Here we search among crystals. There are 14 crystals that contain chromium to choose from. We want a formation energy of -0.6206 eV/atom (within 0.0400 eV/atom). Each calculation uses VASP 6.6.1 with rev-vdW-DF2 and covers one candidate.

We already know the mean nearest-neighbour distance of every candidate from earlier calculations. Here they are.

<table>
<tr><th>candidate</th><th>structure</th><th>mean nearest-neighbour distance (Å)</th></tr>
<tr><td>Cr2SI2O</td><td>Pmm2</td><td>2.3627</td></tr>
<tr><td>TaCrS4</td><td>P-6m2</td><td>2.3897</td></tr>
<tr><td>TaCrSe4</td><td>Pmn2_1</td><td>2.5159</td></tr>
<tr><td>MnCrBr3Cl3</td><td>R3</td><td>2.4078</td></tr>
<tr><td>Cr2AsIBr2</td><td>Pmm2</td><td>2.5342</td></tr>
<tr><td>CrCuP2S6</td><td>C2</td><td>2.1322</td></tr>
<tr><td>CrCuTe2</td><td>P-4m2</td><td>2.6344</td></tr>
<tr><td>HfNbCr2N2</td><td>P4mm</td><td>2.0968</td></tr>
<tr><td>VCrN2Cl2</td><td>P-6m2</td><td>2.0616</td></tr>
<tr><td>NbCr2MoN2</td><td>P4mm</td><td>2.0511</td></tr>
<tr><td>CrTeO6</td><td>Pmn2_1</td><td>1.7884</td></tr>
<tr><td>CrPI</td><td>P-6m2</td><td>2.5306</td></tr>
<tr><td>CrBiS2Br2</td><td>Pmm2</td><td>2.5945</td></tr>
<tr><td>CrTe2</td><td>P-3m1</td><td>2.6835</td></tr>
</table>

We can use a trend seen in crystals that contain chromium. Those with a larger mean nearest-neighbour distance mostly have a higher formation energy. We start with CrPI. The result is -0.0902 eV/atom. Too high, so the next pick has a smaller mean nearest-neighbour distance. That is CrCuP2S6, at 2.1322 Å, and it comes out at -0.4401 eV/atom. Since the value exceeds the target, the next candidate should have a smaller mean nearest-neighbour distance. This is NbCr2MoN2, at 2.0511 Å, which yields -0.5998 eV/atom. This crystal meets the target, -0.6206 eV/atom, and we stop after three runs.